To identify which of 11 crystals of four elements reaches a mean nearest-neighbour distance of 2.10 Å within 0.04 Å, the mean nearest-neighbour distance is calculated candidate by candidate with WC as implemented in SIESTA. For all candidates the mean atomic mass is available beforehand, as given below.

| candidate | structure | mean atomic mass (u) |
|---|---|---|
| SnPbTeSe | P4/mmm | 133 |
| CdHgSeS | P3m1 | 106 |
| Sr3TiNb2O9 | P-3m1 | 43 |
| MgZn2SeS2 | I-4m2 | 50 |
| ZrTiSn2O6 | P4/mmm | 47 |
| Al3Ga2As4P | Imm2 | 55 |
| SnPbTeSe | R3m | 133 |
| Ba2LaSbO6 | C2/m | 63 |
| K5AuI2O2 | Pbam | 68 |
| HfTaVN3 | P3m1 | 75 |
| LaScAl2O6 | P3m1 | 33 |

Among crystals of four elements, a higher mean atomic mass has been found in earlier results to go mostly with a larger mean nearest-neighbour distance, and the selection was guided accordingly. The search is begun with K5AuI2O2, giving 2.66 Å. To lower the result, a crystal with a lower mean atomic mass is selected: LaScAl2O6 (33 u). Its calculation yields 2.09 Å. The target of 2.10 Å is reached within the tolerance, and the search was completed after two runs with this crystal.